Using PBEsol in VASP, we search for the biaxial strain in the (001) plane at which the density of MnFeNi3Pd3 (P-4m2) equals 9.995 g/cm³ to within 0.009 g/cm³. The calculations, however, can be carried out only at -1, -0.5, 0, +0.5 and +1 %, so any answer has to come from among these settings.

Starting at 0 %, we obtain 10.043 g/cm³. We know that stretching a crystal usually lowers its density. With the current value too high, this points us toward +1 %, and the run there gives 9.961 g/cm³. A linear estimate from the last two runs places the target near +0.59 %. The nearest setting we can use is +0.5 %, and there the calculation gives 10.001 g/cm³. This meets the target of 9.995 g/cm³ within the tolerance, which brings the search to an end.